Sought: a crystal among 13 crystals that contain tungsten with a formation energy of -0.66 eV/atom, to within 0.03 eV/atom. Calculations use PBE+D3(BJ) in the unnamed plane-wave code, one candidate after another.

Earlier calculations supply the mean nearest-neighbour distance for all candidates, which are listed here.

```
candidate         mean nearest-neighbour distance (Å)
W2Se3S (P-6m2)                                  2.493
NbVW2S8 (Pmm2)                                  2.393
WMo3S8 (P-6m2)                                  2.402
ZrW2MoTe8 (Pm)                                  2.759
WTeSe (R3m)                                     2.603
WS2 (R3m)                                       2.407
Hf2WMoSe3S5 (Pm)                                2.483
RuWO4 (P-6m2)                                   2.041
Re3WSe2S6 (P3m1)                                2.414
W2MoSe2S4 (Cm)                                  2.429
WMo2S6 (Cm)                                     2.401
NbWTe2S2 (P3m1)                                 2.548
TaWSe4 (C2/m)                                   2.550
```

Earlier results for crystals that contain tungsten show that those with a larger mean nearest-neighbour distance mostly have a higher formation energy, and this guides the choice.

First up is W2MoSe2S4, with a result of -0.84 eV/atom. The result is too low. Next is NbWTe2S2, whose mean nearest-neighbour distance is larger at 2.548 Å, and it gives -0.62 eV/atom. The result is too high. Next is W2Se3S, whose mean nearest-neighbour distance is smaller at 2.493 Å, and it gives -0.65 eV/atom. That meets the target: W2Se3S, with -0.65 eV/atom, found in three runs.